Which of 15 crystals that contain cadmium has a band gap of 3.012 eV, to within 0.100 eV? To answer this, candidates are calculated one after another with PBE, using GPAW 26.7.0. Structural relaxation had been carried out in advance with PBEsol, and the resulting geometries were used as given.

Each candidate's mean atomic mass, known beforehand, is given in the following table.

```
candidate           mean atomic mass (u)
Cd8Te4Se3S (P3m1)                    105
Zn2CdSe3 (P6_3mc)                     80
Zn3CdSe4 (Pm)                         78
Cd3Ag3Sn2 (Pmm2)                     112
Cd6TeSe4S (Cm)                        96
ZnCd3Se4 (P3m1)                       90
CaZnCd2F8 (Immm)                      40
Sr2CdWO6 (Fm-3m)                      57
Cd3HgTe3S (R3m)                      119
MgCdGeSnO6 (R3)                       42
CdHgTeS (P3m1)                       118
CdSnTeSe (R3m)                       109
K2SrCdSb2 (Pmc2_1)                    87
Cd6Te4SeS (Cm)                       108
MgCdSe2 (Amm2)                        74
```

Within crystals that contain cadmium, earlier results suggest that the band gap is mostly smaller where the mean atomic mass is higher. The candidates are chosen with this in mind.

The search started from Cd3Ag3Sn2, for which the calculated band gap is 0.000 eV. Because the result is too low, a candidate with a lower mean atomic mass followed, namely CaZnCd2F8 with 40 u. The calculated value is 3.487 eV. A linear estimate from the last two results suggests a mean atomic mass of roughly 50 u. The closest remaining candidate is Sr2CdWO6, with 57 u, whose calculation yielded 2.964 eV. As this agrees with the target of 3.012 eV, the crystal in question is the one sought, found after three runs.